Of 13 crystals of space group I4mm that contain nitrogen, the aim was to identify one with a transverse speed of sound of 3.81 km/s, to within 0.08 km/s. The transverse speed of sound was obtained with PET-OMat-S in UPET 0.3.1, candidate by candidate.

The table below lists the mean nearest-neighbour distance of the candidates, as obtained in earlier calculations.

```
candidate,mean nearest-neighbour distance (Å)
Ta4SeS3N4,2.307
ZrHfNbN3,2.214
HfTi3CrN5,2.084
ZrTi2CN2,2.122
Ti2NbCN2,2.123
Ta4Cr3RuN4,2.105
Ti2MoCN2,2.095
Zr2NbCN2,2.248
Ti2NbC2N,2.127
ZrHfTiN3,2.195
HfTiSnN3,2.220
Hf2NbCN2,2.237
ZrTiNbN3,2.155
```

Earlier results for crystals of space group I4mm that contain nitrogen showed that those with a larger mean nearest-neighbour distance mostly had a lower transverse speed of sound, and this guided the choice of candidates.

1. Starting with Ti2MoCN2, the transverse speed of sound was found to be 4.74 km/s.
2. This was too high, so a crystal with a larger mean nearest-neighbour distance was tried next: ZrHfTiN3, with a mean nearest-neighbour distance of 2.195 Å. It gave 3.95 km/s.
3. Based on a linear estimate from the last two results, the target corresponded to a mean nearest-neighbour distance of about 2.213 Å. Next came ZrHfNbN3, the nearest remaining candidate (2.214 Å), which gave 3.60 km/s.

The search ended without a match. Based on the results and the rule that guided the search, the wanted crystal should have had a mean nearest-neighbour distance between 2.195 Å and 2.214 Å, but none of the untried candidates fell in that range. The closest result was that of ZrHfTiN3, at 3.95 km/s.